# Finding the thickness of a film with (311) faces that gives InPt3 (Cu3Au type) the wanted surface energy

Using r2SCAN in GPAW 26.7.0, I searched for the thickness of a film with (311) faces at which the surface energy of InPt3 (Cu3Au type) equals 1.57 J/m², within a tolerance of 0.01 J/m². Runs are possible only at the following settings: 3.6, 4.8, 6 and 7.2 Å.

A first run at 6 Å gave a value of 1.70 J/m². This value is too high. As one run does not show which way to go, I tried 3.6 Å next, which gave 1.57 J/m². With this result the target is met within the tolerance, after two runs.